Here the question is which of 10 crystals that contain bismuth gives a minimum direct gap of 0.7 eV. A deviation of 0.1 eV is allowed. The minimum direct gap is calculated candidate by candidate, using r2SCAN+D3(BJ)-ATM in the unnamed plane-wave code.

For each candidate, the formation energy has already been calculated. The values are collected below.

| candidate | structure | formation energy (eV/atom) |
|---|---|---|
| LiBiTeO6 | Imma | −1.1092 |
| LaAl2BiO6 | P4/mmm | −2.9524 |
| LaSc2BiO6 | R3 | −3.2155 |
| GeBiTe3 | P-31m | −0.1897 |
| NbBiC2 | P6_3mc | 0.6617 |
| TaBiBr8 | P2/m | −1.0730 |
| Ba2TaBiO6 | Fm-3m | −2.7923 |
| BiVO4 | I4_1/a | −2.1359 |
| BiVO4 | I4_1/amd | −2.1267 |
| Ba2TaBiO6 | C2/m | −2.8085 |

The choice is guided by earlier results. In crystals that contain bismuth, the formation energy and the minimum direct gap mostly move in opposite directions. A higher formation energy points to a smaller minimum direct gap.

BiVO4 (I4_1/amd) is calculated first. The result is 2.8 eV. This lies above the target. A higher formation energy should help. GeBiTe3 is taken next, with a formation energy of −0.1897 eV/atom. The result is 0.6 eV. That is close enough to 0.7 eV. So this crystal is the answer. It took two runs.